At which biaxial strain in the (0001) plane does the Fermi velocity of SnTeSe (P3m1) come to 6.163 ×10⁵ m/s, within 0.200 ×10⁵ m/s? This is answered by PBE+D3(BJ) calculations carried out in GPAW. Only -2, -1, 0, +1 and +2 % are supported as settings for new runs.

A first run is made at 0 %, giving 7.201 ×10⁵ m/s.
Too high. A second run at -2 % is needed to establish the direction and gives 5.702 ×10⁵ m/s.
Linear estimation from the last two runs gives about -1.4 %. The run is made at -1 %, the closest available, with the result 6.703 ×10⁵ m/s.
The search ends without a match. The results for -2 % and -1 %, which are adjacent settings, bracket 6.163 ×10⁵ m/s, yet both fall outside the tolerance. -2 % comes closest, at 5.702 ×10⁵ m/s. Linear interpolation places the target at roughly -1.5 %.